For LiNbO2 (P6_3/mmc), the biaxial strain in the (0001) plane is varied until the minimum direct gap comes to 1.59 eV within 0.01 eV. Method: PBEsol, program: Quantum ESPRESSO 7.5. Prior to these calculations, all structures had been relaxed with PBE. Calculations can be carried out at -1, -0.5, 0, +0.5 and +1 % and at no other settings.

The search begins at 0 %, which gives 1.62 eV. Result too high. A second setting, -0.5 %, is tested to fix the direction. It gives 1.65 eV. The linear estimate is about +0.50 %. Nearest setting: +0.5 %. Result: 1.59 eV. This falls within the tolerance, so no further settings were tried.